One at a time, 17 crystals of three elements are calculated with B3LYP in the unnamed code until one has a band gap of 6.948 eV, within 0.200 eV. Before these calculations, all structures had been relaxed with PBE.

The mean atomic mass of each candidate is already known:

| candidate | structure | mean atomic mass (u) |
|---|---|---|
| HfCdO3 | Cm | 67.78 |
| Na2WO4 | Cmcm | 41.97 |
| CoCO3 | R-3c | 23.79 |
| Na2SO4 | Cmcm | 20.29 |
| Ga2SbAs | P-4m2 | 84.03 |
| Si6PbC7 | R3m | 32.84 |
| Li2TiF6 | P4_2/mnm | 19.53 |
| YIn2N3 | Cmcm | 60.09 |
| In5AsP4 | R3m | 77.29 |
| HfTiO4 | C2/m | 48.39 |
| Ga3InO6 | Cm | 42.00 |
| In5BN6 | Pmm2 | 55.75 |
| In2Si2O7 | C2/m | 36.16 |
| ScBS3 | R-3c | 30.39 |
| ScInO3 | P-3m1 | 41.55 |
| ScBO3 | R-3c | 20.75 |
| K2SiF6 | Fm-3m | 24.47 |

For crystals of three elements, earlier results link a higher mean atomic mass to lower values of band gap in most cases, which guides the choice of candidate.

The first candidate is ScBO3, with a band gap of 6.394 eV.

Too low. Moving to a lower mean atomic mass, the next candidate is Li2TiF6 (19.53 u), which yields 6.816 eV.

The search therefore ends here with the crystal sought.